We determine, with PBEsol calculations in VASP, the pressure that brings the lattice parameter c of Li8HfO6 (R-3) to 14.8752 Å within 0.0200 Å. The available settings are limited to 0, 3, 6, 9 and 12 GPa.

A first calculation at 0 GPa gives 15.3340 Å. It is known that pressure usually shortens the lattice parameters. With the value so far too high, the search moves to 6 GPa, which yields 15.0863 Å. The last two runs, joined by a straight line, point to about 11.1 GPa. At 12 GPa, the nearest available setting, the result is 14.8872 Å. With this result inside the tolerance, the search is complete after three runs.